**Looking among crystals that contain scandium for a given formation energy**

Target: a formation energy of -1.5844 eV/atom (tolerance 0.1000 eV/atom) among 13 crystals that contain scandium. I run PBEsol in the unnamed code on one candidate after another. From earlier calculations I already have the volume per atom of each candidate:

| candidate | structure | volume per atom (Å³) |
|---|---|---|
| Sc2GeSnO7 | Cm | 13.3 |
| ScInN2 | Imma | 11.9 |
| Sc4InN5 | C2/m | 11.4 |
| Sc4BN5 | C2/m | 10.2 |
| LaSc2GaO6 | R3 | 11.9 |
| Sc2TaVO8 | I-4 | 10.5 |
| ScInN2 | Cm | 14.7 |
| ScCu2N2Cl | P-6m2 | 12.6 |
| ScGa2 | cubic Laves | 16.9 |
| Sc4GaInN6 | Pm | 11.1 |
| Y2ScAlN4 | R3m | 12.0 |
| ScGa2N3 | Cmc2_1 | 12.2 |
| ErSc | WC type | 26.4 |

Earlier results for crystals that contain scandium show that those with a larger volume per atom mostly have a higher formation energy. I use this to choose the next candidate. I start with ErSc: 0.0507 eV/atom. That is above the target. I move to a smaller volume per atom and take ScInN2 (Cm) (14.7 Å³), which gives -0.8688 eV/atom. Above target, so I go to Sc4InN5, with a smaller volume per atom of 11.4 Å³, and get -1.5953 eV/atom. That is the one. I stop here.